This search asks which of 12 films with (001) faces that contain silicon has a work function of 4.80 eV to within 0.04 eV. Candidates are calculated one by one with LDA, using VASP 6.6.1. From earlier calculations, the candidates have the following mean nearest-neighbour distances.

```
candidate     crystal structure                    film  mean nearest-neighbour distance (Å)
TiSi2(001)                    –  8 Å, Ti at the surface                                 2.49
TiSiGe(001)                C2/c                  10.7 Å                                 2.53
TiVSi4(001)                   –   8 Å, V at the surface                                 2.44
PdSi(001)                  Pnma                   6.0 Å                                 2.40
TiSi(001)                  Pnma                   4.9 Å                                 2.44
MoSiGe(001)                   –  8 Å, Ge at the surface                                 2.59
TiTaSi4(001)                  –  8 Å, Ta at the surface                                 2.53
NiSi(001)                  Pnma                   8.2 Å                                 2.24
AlMoSi(001)                   –  8 Å, Al at the surface                                 2.57
ZrTiSi4(001)                  –  8 Å, Zr at the surface                                 2.54
WMo2Si6(001)               C222                  13.1 Å                                 2.50
CoNiSi4(001)               C2/m                   6.4 Å                                 2.27
```

Among films with (001) faces that contain silicon, a larger mean nearest-neighbour distance has in earlier results mostly gone with a smaller work function, and we use this to pick the next candidate.

The search begins with TiSiGe(001). Its calculated work function is 4.12 eV.

This is too low, so we go to a crystal with a smaller mean nearest-neighbour distance: PdSi(001), whose mean nearest-neighbour distance is 2.40 Å. It gives 4.78 eV.

This is the crystal we were after, which ends the search after two runs.